I want the biaxial strain in the (100) plane that brings the volume per atom of B3PN2 (Imm2) to 7.96 Å³, within 0.02 Å³, and I find it through PBEsol calculations in VASP. The workflow only runs at a fixed set of settings, so I can choose among 0, +1.2, +2.4 and +3.6 % and no other values.

I start at +3.6 %, which gives 8.13 Å³.

The value so far is too high. Since stretching a crystal usually gives it more volume, I moved to +1.2 %, which gave 7.80 Å³.

A linear estimate from the last two runs puts the target near +2.4 %, so I run at +2.4 %, the closest setting available. It gives 7.97 Å³.

This result is close enough to the target of 7.96 Å³, and I end the search after three runs.